# A search among crystals that contain lithium for a given linear thermal expansion coefficient at 300 K

The study searches 11 crystals that contain lithium for one with a linear thermal expansion coefficient at 300 K of 16.0 ×10⁻⁶/K, within 0.4 ×10⁻⁶/K. We compute the linear thermal expansion coefficient at 300 K for one candidate after another, using PBEsol in Quantum ESPRESSO.

Each candidate already has a calculated shear modulus, shown in the table.

```
candidate      structure  shear modulus (GPa)
Li2GaPd            F-43m                 31.5
LiAu3         Cu3Au type                 36.0
LiBeP             P4/nmm                 45.4
NaLi3Te2           Pn-3m                 13.6
Li2ZnCdAs2         P-4m2                 37.2
LiMgAs      half-Heusler                 37.2
Li3Ag         Cu3Au type                 12.4
Li2AgPb            F-43m                 19.7
LiCdAs      half-Heusler                 32.1
Li2GaAu            F-43m                 32.1
Li2InAu            F-43m                 22.7
```

The choice follows a trend in earlier results for crystals that contain lithium: a higher shear modulus usually comes with a smaller linear thermal expansion coefficient at 300 K.

We begin with Li2InAu, which gives 20.4 ×10⁻⁶/K.

Too high. The next candidate, Li2GaPd, has a higher shear modulus (31.5 GPa) and yields 18.3 ×10⁻⁶/K.

The result exceeds the target. We therefore pick LiAu3, whose shear modulus is higher at 36.0 GPa, and obtain 14.6 ×10⁻⁶/K.

Since the value lies below the target, we choose a lower shear modulus and calculate LiCdAs (32.1 GPa), which gives 15.9 ×10⁻⁶/K.

The search therefore ends with this crystal after four runs.